Minimum direct gap across crystals of three elements and choice of a crystal with the wanted value

Calculations with LDA (FLEUR) were run on one candidate after the other to find which of 16 crystals of three elements has a minimum direct gap of 0.622 eV, with a tolerance of 0.100 eV. Prior to computing the properties, each structure was relaxed with r2SCAN. Below, the candidates are listed together with their mean atomic mass, which is known beforehand.

```
candidate,mean atomic mass (u)
Cd2HgF6 (P-3m1),59.9
GaAlN2 (I-42d),31.2
MgCdO2 (Pmmn),42.2
Cs2PtBr6 (Fm-3m),104.5
BaTiF6 (R-3m),37.4
SrAg2Se2 (P-3m1),92.3
LiNbO3 (P4mm),29.6
GeSn3O8 (Pmmm),46.4
CdSnO3 (R32),55.8
ZrSiC2 (P6_3mc),35.8
LaAgO2 (R-3m),69.7
CsGeCl3 (cubic perovskite),62.4
MgSnAs2 (I-42d),73.2
ScInO3 (C2/m),41.6
Ta3NbN4 (C2),86.5
B2AsP (P-4m2),31.9
```

In earlier results for crystals of three elements, a higher mean atomic mass usually came with a smaller minimum direct gap. Candidates were selected with this in mind. The search opens with BaTiF6, whose minimum direct gap comes out at 4.555 eV. The value lies above the target. The search therefore moves to SrAg2Se2, whose mean atomic mass of 92.3 u is higher, and obtains 0.282 eV. The linear estimate based on the last two results is a mean atomic mass of about 87.9 u. Of the candidates not yet calculated, Ta3NbN4 (86.5 u) lies nearest and yields 0.699 eV. The search thus ends with this crystal, which meets the target within the tolerance.